Calculations with PBEsol in VASP 6.6.1 were used to establish at which strain along [0001] under uniaxial stress the mean nearest-neighbour distance of Zr2Hf2CN3 (R3m) comes to 2.2631 Å, with a tolerance of 0.0004 Å. Of all conceivable settings, runs are possible only at 0, +1, +2 and +3 %.

Starting at 0 % gave 2.2579 Å. As the result is too low and stretching a crystal usually moves its atoms apart, the search was moved accordingly. With +2 %, 2.2630 Å was obtained. With this result inside the tolerance, the search was concluded after two runs.